For 11 films that contain gallium, the ionisation energy is computed one by one with PBE using the unnamed plane-wave code, until a value of 4.321 eV within 0.050 eV is found. Earlier calculations have given the mean nearest-neighbour distance for every candidate. These values are collected below.

```
candidate            crystal structure                     film  mean nearest-neighbour distance (Å)
Ga3As2P(100)                     I-4m2                   10.0 Å                               2.4214
GaIn4P5(11-20)                     R3m                    6.2 Å                               2.4992
Ga2BiSb(11-20)                     R3m                   11.2 Å                               2.7078
Ga2In2SbAsN2(11-20)                  –   7 Å, Sb at the surface                               2.1900
Ga5Bi2Sb3(110)                       –  11 Å, Bi at the surface                               2.6861
GaInAs2(11-20)                    P3m1                    6.3 Å                               2.5216
GaP(110)                   zinc blende                    7.8 Å                               2.3570
Ga6Sb2AsP3(100)                     C2                   12.3 Å                               2.4395
GaSb(110)                            –   9 Å, Sb at the surface                               2.6542
AlGaInAs3(010)                    Imm2                   10.4 Å                               2.5084
AlGaIn2P4(010)                      Cm                   10.1 Å                               2.4174
```

In earlier results for films that contain gallium, the mean nearest-neighbour distance and the ionisation energy mostly change in opposite directions: a larger mean nearest-neighbour distance is accompanied by a lower ionisation energy. The choice of candidates follows this trend.

The first crystal calculated is Ga2BiSb(11-20), with an ionisation energy of 4.242 eV. Since the result is too low, a smaller mean nearest-neighbour distance is required. The candidate Ga5Bi2Sb3(110) (2.6861 Å) gives 4.100 eV. The result for Ga5Bi2Sb3(110) moved away from the target, contrary to the rule of thumb, so the mean nearest-neighbour distance is evidently not the only factor. The search is continued. As the value lies below the target, GaSb(110) is selected, having a smaller mean nearest-neighbour distance of 2.6542 Å. It gives 4.299 eV. The target, 4.321 eV, is met by this crystal, which is therefore the one sought.